Goal: find the shear strain between [001] and [010] at which the band gap of Ga2In4As3P3 (Cm) reaches 0.61 eV, within 0.01 eV. Calculations with r2SCAN in the unnamed plane-wave code are used to answer this. Available settings for the runs: 0, +1.8, +3.6 and +5.4 %, and no others.

Starting point 0 % yields 0.63 eV. With the starting run at the edge of the range and its value too high, all remaining candidates lie on one side. Result for +3.6 %: 0.58 eV.

Drawing a straight line through the two latest results puts the target at about +1.4 %, so +1.8 % is used as the nearest available setting. Result: 0.61 eV. This meets the tolerance. Search finished.